The aim is to identify one of 13 crystals that contain nitrogen with an elastic constant C11 of 102.52 GPa, accurate to 10.00 GPa, and PET-OMat-S calculations in UPET 0.3.1 are carried out candidate by candidate.

The formation energy of each candidate is known from earlier calculations and is listed in the following table.

\begin{tabular}{lrr}
\hline
candidate & structure & formation energy (eV/atom) \\
\hline
HfCrWN3 & P3m1 & -0.70 \\
Mn3CoN & R3m & 0.09 \\
ScAl2In3N6 & P31m & -0.68 \\
Cr4Sn2CN & P-3m1 & -0.08 \\
Nb2Cr2CN & P4mm & -0.49 \\
Ti3V2C2N3 & R3m & -1.20 \\
GaIn2AsN2 & P3m1 & 0.05 \\
YAl7N8 & P4/mmm & -1.15 \\
HfNb2CN2 & P3m1 & -1.05 \\
In4SbP2N & P-4m2 & 0.01 \\
ZnCdIN & R3m & 0.19 \\
Cr5W2N7 & P-6m2 & -0.46 \\
ZrMo5N6 & P-3m1 & -0.42 \\
\hline
\end{tabular}

The choice of candidates was guided by earlier results for crystals that contain nitrogen, in which a higher formation energy is mostly accompanied by a lower elastic constant C11. The first calculation, for Mn3CoN, returns 239.69 GPa. As the result exceeds the target, the search turns to a crystal with a higher formation energy, namely ZnCdIN (0.19 eV/atom), and obtains 99.74 GPa. This value matches the target of 102.52 GPa within the tolerance, so this crystal is the one sought.